Which of 10 crystals that contain chlorine has a band gap of 2.2 eV, within 0.2 eV? To answer this, we calculate the band gap with WC in Elk, one candidate at a time. The crystal structures were relaxed beforehand with PBEsol, a different method from the one used for these values. For each candidate we already know the mean atomic mass, as the following table shows.

```
candidate                   mean atomic mass (u)
RbCl (rock salt)                              60
AgCl (wurtzite)                               72
Cs2AgSbCl6 (Fm-3m)                            71
NaTlCl2 (P4/mmm)                              75
KCl (rock salt)                               37
Ba2AsCl (R-3m)                                96
NaCl (rock salt)                              29
Ba2SbCl (R-3m)                               108
LaCl3 (P6_3/m)                                61
CaNiCl3 (cubic perovskite)                    41
```

Since earlier results for crystals that contain chlorine show that a higher mean atomic mass mostly goes with a smaller band gap, we can use the mean atomic mass to guide the choice. First we calculate Cs2AgSbCl6 and obtain 1.1 eV. As the value falls short of the target, a crystal with a lower mean atomic mass is chosen next. This is RbCl, at 60 u, and the result is 5.0 eV. Too high. LaCl3, with a higher mean atomic mass of 61 u, comes next. It yields 3.9 eV. After three runs, it is worth taking stock. The rule behind the search, together with the values computed so far, places the wanted mean atomic mass between 61 u and 71 u. None of the candidates left to try has a value in that interval, so the search stops at this point. Of the crystals computed, Cs2AgSbCl6 came closest, at 1.1 eV.